## Choosing the share of Al replaced by Sc at which AlN (P4_2/mnm) attains a required lattice parameter c

For AlN (P4_2/mnm), which share of Al replaced by Sc gives a lattice parameter c of 3.18 Å, within 0.03 Å? We answer this with calculations in CP2K, using LDA. Runs are possible at 0, 25, 50, 75 and 100 % and at no other settings.

Starting at 100 %, we obtain 3.64 Å. With the first setting already at the limit of the range and its result too high, every remaining candidate lies on one side. Next in line is 50 %, with a result of 3.26 Å. That was a move in the right direction, though not a large enough one. Going further, to 0 %, gives 3.08 Å. The last two points, joined by a straight line, reach the target at about 28 %. The closest available setting, 25 %, gives 3.17 Å. The value lies inside the tolerance, so the search finishes with four runs.